Our question concerns NbMoS4 (P-6m2): what biaxial strain in the (0001) plane brings its density to 5.10 g/cm³, give or take 0.02 g/cm³? To find out, we run GFN1-xTB calculations in tblite 0.8.0. You are limited to the settings 0, +1, +2 and +3 %, and no runs can be made at values in between.

The first calculation, at 0 %, yields 5.15 g/cm³.
Our current result is too high, and we know that stretching a crystal usually lowers its density. This tells us which side of the range to search, and the next run, with +1 %, gives 5.06 g/cm³.
At this point the search stops without success: the settings 0 % and +1 % are adjacent, their results bracket the target of 5.10 g/cm³, and both lie outside the tolerance. The nearest result belongs to +1 % and is 5.06 g/cm³. A straight line through the two points crosses the target near +0.6 %.